Among 13 crystals of three elements, a crystal is sought whose band gap is 1.2 eV ± 0.2 eV. Candidates are calculated one by one with PBE0 in VASP. Before the calculations reported here, each structure was relaxed using PBE. The following table gives the known mean atomic mass of all candidates.

```
candidate         structure  mean atomic mass (u)
In2PN                  P3m1                 68.66
AgSbO3                 R-3c                 55.53
HfSeS                   R3m                 96.51
ZrHfO4                P-4m2                 55.62
ScIn3O6                  R3                 48.54
Hg4TeSe3              P-43m                145.86
TiSiO4                F-43m                 23.32
AlBN2                  P3m1                 16.45
YSc2N3               I4/mmm                 36.81
HgZnTe2                P3m1                130.29
SrTiO3     cubic perovskite                 36.70
HfTi3O8                Cmmm                 37.51
ZrSiO4                F-43m                 30.55
```

Earlier results for crystals of three elements show that those with a higher mean atomic mass mostly have a smaller band gap. This guides the choice of the next candidate.

1. The first run, on AlBN2, yields 6.3 eV.
2. Since the value lies above the target, HfSeS is chosen for its higher mean atomic mass of 96.51 u. It yields 1.7 eV.
3. The value is above the target, which calls for a higher mean atomic mass. HgZnTe2, at 130.29 u, gives 1.3 eV.

With this result the crystal matches the target of 1.2 eV within the tolerance, and the search stops.